### Screening of films that contain manganese for a target value of net spin moment per atom

This search concerns 10 films that contain manganese, of which one with a net spin moment per atom within 0.08 μB of 2.28 μB is to be found. Each candidate is evaluated separately in SIESTA with LDA. These calculations start from structures relaxed with a different method, PBEsol.

Earlier calculations provide the density of states near the Fermi level for every candidate, as shown below.

```
candidate           crystal structure                     film  DOS within 0.2 eV of the Fermi level (states/eV per atom)
Li4VMnO4F2(100)                     –   9 Å, Mn at the surface                                                        0.3
MnSi(001)                       P2_13                    8.9 Å                                                        0.7
Mn5Al3Co10Sn2(110)                  –  10 Å, Sn at the surface                                                        0.9
MnCoMoB4(001)                       –  12 Å, Mn at the surface                                                        0.5
Mn2AlW(110)                   Heusler                    8.3 Å                                                        0.9
NaMnSb(100)                    P4/nmm                   10.8 Å                                                        0.8
MnFeCo2(110)                     P4mm                    3.4 Å                                                        1.5
MnFe3NiPt(110)                   P4mm                    3.6 Å                                                        1.2
VMnO4(100)                       Cmmm                   12.6 Å                                                        0.5
CsMn2P2(101)                   I4/mmm                    7.3 Å                                                        0.5
```

In earlier results for films that contain manganese, the density of states near the Fermi level and the net spin moment per atom mostly rise together: a higher density of states near the Fermi level goes with a larger net spin moment per atom. This trend is used in selecting the next candidate.

MnCoMoB4(001) was calculated first and yielded 0.10 μB. Being below the target, the result points to a higher density of states near the Fermi level. For MnFeCo2(110) (density of states near the Fermi level 1.5 states/eV per atom), the calculation gave 2.35 μB. The value falls within the tolerance, so the search was stopped at this crystal.